Setting the lattice parameter b of Ca3AsN (Pnma) through the share of As replaced by P

Here is the question. At which share of As replaced by P does the lattice parameter b of Ca3AsN (Pnma) reach 9.477 Å, within 0.006 Å? We answer it with PBE calculations in CP2K. The catch is that runs exist for 0, 25, 50, 75 and 100 % and for nothing in between.

Start with 50 %. The value comes out at 9.509 Å.

Too high. With only one point, the direction is unclear. A second run at 75 % gives 9.479 Å. That is close enough to the target. The search took two runs.